### Setting the lattice parameter a of CoCuAg2 (Pmm2) by adjusting the pressure

The lattice parameter a of CoCuAg2 (Pmm2) should come to 2.608 Å, within 0.003 Å. Runs with PBEsol in GPAW 26.7.0 search for the pressure that gives it. The only available settings are 0, 3, 6, 9 and 12 GPa.

A first run at 9 GPa yields 2.620 Å.

The value so far is too high. Since pressure usually shortens the lattice parameters, the next run uses 12 GPa, which gives 2.608 Å. The result is within tolerance, which ends the search after two runs.